Tuning the band gap of MoTe2 (P6_3/mmc) by biaxial strain in the (0001) plane

At what biaxial strain in the (0001) plane does the band gap of MoTe2 (P6_3/mmc) reach 0.652 eV, within 0.005 eV? Calculations with LDA in CP2K were used to find out. Bear in mind that we can only look at -0.75, 0, +0.75 and +1.5 %, since those are the settings for which runs can be done here.

At +1.5 %, the starting point, the result is 0.579 eV. The first run sat at one end of the available settings and its value came out too low. That leaves only the settings on one side, so the next run uses +0.75 %, which gives 0.613 eV.

A straight-line estimate through the last two runs lands at about -0.11 %. Since 0 % is the nearest available setting, that was run next, giving 0.649 eV. The search is finished: the result lies within the tolerance, reached in three runs.